### Films with (110) faces that contain antimony: selecting by ionisation energy

The task is to find, among 13 films with (110) faces that contain antimony, one with an ionisation energy of 3.137 eV, within 0.030 eV. Candidates are calculated one by one with HSE06@PBE in GPAW. Structures: relaxed first with PBEsol, a separate method.

From earlier calculations, the band gap is known for every candidate. It is listed below.

| candidate | crystal structure | film | band gap (eV) |
|---|---|---|---|
| GaSb(110) | zinc blende | 4.3 Å | 1.522 |
| InSb(110) | – | 12 Å, Sb at the surface | 1.071 |
| Ga2SbAs(110) | – | 8 Å, Sb at the surface | 1.086 |
| ZnSnSbP(110) | – | 9 Å, P at the surface | 0.749 |
| Ga5Sb2As3(110) | – | 10 Å, Sb at the surface | 0.904 |
| In5Sb3As2(110) | – | 12 Å, As at the surface | 0.873 |
| AlSb(110) | zinc blende | 4.4 Å | 1.978 |
| K3Sb(110) | Fm-3m | 8.9 Å | 0.635 |
| Al2SbAs(110) | – | 9 Å, As at the surface | 1.423 |
| In5Sb3P2(110) | – | 12 Å, P at the surface | 0.722 |
| In2SbP(110) | – | 8 Å, Sb at the surface | 0.985 |
| In5Sb2P3(110) | – | 10 Å, Sb at the surface | 0.812 |
| InAlSb2(110) | I-42d | 4.5 Å | 1.790 |

Earlier data on films with (110) faces that contain antimony help here. Those with a larger band gap tend to have a higher ionisation energy. So the band gap points to the next candidate.

In2SbP(110) is calculated first. It gives 4.517 eV. Since the result is too high, the next candidate has a smaller band gap. This is K3Sb(110), with 0.635 eV. Its result: 3.121 eV. This crystal matches the target 3.137 eV. The search stops after two runs.